The aim of this search is to find the biaxial strain in the (0001) plane at which the mean nearest-neighbour distance of ZrHfTe2Se2 (P-3m1) reaches 2.8000 Å, within 0.0020 Å. Each run is a rev-vdW-DF2 calculation in Quantum ESPRESSO 7.5. Runs are available only at the following settings: -1.5, 0, +1.5 and +3 %.

The starting point is +3 %, and the result there is 2.8110 Å.

The next setting follows from the fact that stretching a crystal usually moves its atoms apart. Since the value so far is too high, the run is made at +1.5 %, and the result is 2.8009 Å.

The search is complete after two runs, because this value is within the tolerance.